Minimum optical phonon frequency among crystals of space group Cm

This entry seeks, among 9 crystals of space group Cm, one with a minimum optical phonon frequency of 60.03 cm⁻¹, within 1.00 cm⁻¹. The minimum optical phonon frequency is calculated for one candidate at a time with LDA in CP2K 2026.2. Each candidate's volume per atom, taken from earlier calculations, is shown in the following table.

| candidate | volume per atom (Å³) |
|---|---|
| Al2GaSb2As | 26.08 |
| TiMoS4 | 16.87 |
| Ge2SnS3 | 20.56 |
| ZnHgSe2 | 24.80 |
| ZnInCuSe3 | 23.03 |
| Sn3Se4S2 | 23.59 |
| Zn2CdTe2Se | 27.24 |
| ZnCdBr2Cl2 | 23.76 |
| BiSbSe3 | 26.18 |

In earlier results for crystals of space group Cm, crystals whose volume per atom is larger mostly had a lower minimum optical phonon frequency. The search follows this rule within the family.

ZnHgSe2 comes first. Its minimum optical phonon frequency is 20.21 cm⁻¹. Since the result falls short of the target, Ge2SnS3 follows, its volume per atom being smaller at 20.56 Å³. The result is 71.48 cm⁻¹. Too high a value calls for a larger volume per atom. The candidate ZnInCuSe3, with 23.03 Å³, is calculated next and gives 54.74 cm⁻¹. Search outcome: based on the results so far and the rule that guided the search, the wanted crystal should have a volume per atom between 20.56 Å³ and 23.03 Å³. None of the untried candidates falls in that range. The closest result was that of ZnInCuSe3, at 54.74 cm⁻¹.